## Finding the biaxial strain in the (010) plane that gives NbW2MoSe8 (Pmm2) a chosen density

For NbW2MoSe8 (Pmm2), the question is which biaxial strain in the (010) plane gives a density of 8.284 g/cm³ within 0.020 g/cm³. It is answered with PBE+D3(BJ) calculations, run in VASP 6.6.1. The choice is limited to -1.5, -0.75, 0, +0.75 and +1.5 %, since these are the only settings at which runs can be made.

The search starts at 0 %, with a result of 8.190 g/cm³. It is known that stretching a crystal usually lowers its density. As the value obtained so far is too low, the search moves to -0.75 %, and the result there is 8.290 g/cm³.

This meets the target of 8.284 g/cm³ within the tolerance, and no further runs are needed. An interpolation between the runs places the exact value of 8.284 g/cm³ at about -0.705 %.